The goal is a maximum zone-centre phonon frequency without LO shift of 447 cm⁻¹, within 10 cm⁻¹. The candidates are 13 crystals of space group P3m1. We compute them one by one using r2SCAN in GPAW. We start from what earlier calculations give us. That is the bulk modulus of every candidate, listed below.

| candidate | bulk modulus (GPa) |
|---|---|
| AlGaInSb3 | 51.1 |
| Zn3HgSeS3 | 68.1 |
| AlGaInP3 | 81.6 |
| Zn2HgTe2S | 49.7 |
| AlGaInAs3 | 68.5 |
| InAlSb2 | 49.4 |
| Mg3HgSe2S2 | 53.9 |
| Si3Ge | 90.7 |
| MgHg2S3 | 58.0 |
| MgCdHgTe3 | 39.4 |
| HgZnTe2 | 43.4 |
| Zn3HgTe4 | 46.1 |
| Al3Ga3As5P | 77.8 |

Among crystals of space group P3m1, earlier results link the two properties. A higher bulk modulus mostly comes with a higher maximum zone-centre phonon frequency without LO shift. That guides the next choice.

We start with MgCdHgTe3. The result is 254 cm⁻¹.

That is too low. So we want a crystal whose bulk modulus is higher. We take AlGaInAs3, with a bulk modulus of 68.5 GPa. It gives 362 cm⁻¹.

Too low. We move to AlGaInP3, whose bulk modulus is higher at 81.6 GPa. That gives 439 cm⁻¹.

This is close enough to 447 cm⁻¹. So this crystal is the one we wanted.